Out of 13 crystals of three elements, we want the one with a minimum direct gap of 5.403 eV within 0.100 eV. The minimum direct gap comes from WC calculations in GPAW, done candidate by candidate.

Each candidate's mean atomic mass is known in advance and given below.

```json
[
  {"candidate": "AlInAs2 (P-4m2)", "mean atomic mass (u)": 72.91},
  {"candidate": "SiGeO4 (P6_3)", "mean atomic mass (u)": 27.45},
  {"candidate": "Al3Sb2As (I-4m2)", "mean atomic mass (u)": 66.56},
  {"candidate": "YScO3 (P3m1)", "mean atomic mass (u)": 36.37},
  {"candidate": "CsInS2 (I4/mcm)", "mean atomic mass (u)": 77.96},
  {"candidate": "AlBP2 (P3m1)", "mean atomic mass (u)": 24.93},
  {"candidate": "SiPbS3 (R3c)", "mean atomic mass (u)": 66.29},
  {"candidate": "Si2GeN4 (Imma)", "mean atomic mass (u)": 26.40},
  {"candidate": "Li8HfO6 (R-3)", "mean atomic mass (u)": 22.00},
  {"candidate": "AlIn2Sb3 (P3m1)", "mean atomic mass (u)": 103.65},
  {"candidate": "LaAlO3 (cubic perovskite)", "mean atomic mass (u)": 42.78},
  {"candidate": "TiSi3C4 (Amm2)", "mean atomic mass (u)": 22.52},
  {"candidate": "LuGaO3 (cubic perovskite)", "mean atomic mass (u)": 58.54}
]
```

Earlier results tell us that for crystals of three elements, the minimum direct gap is mostly smaller when the mean atomic mass is higher. That guides the choice here.

Our first calculation is for Al3Sb2As: 0.901 eV. The result is below the target. We move to a lower mean atomic mass and pick TiSi3C4 (22.52 u), which gives 1.633 eV. To bring the value up we choose a lower mean atomic mass: Li8HfO6 has 22.00 u and gives 5.408 eV. That is within the tolerance, so this is the crystal we were looking for.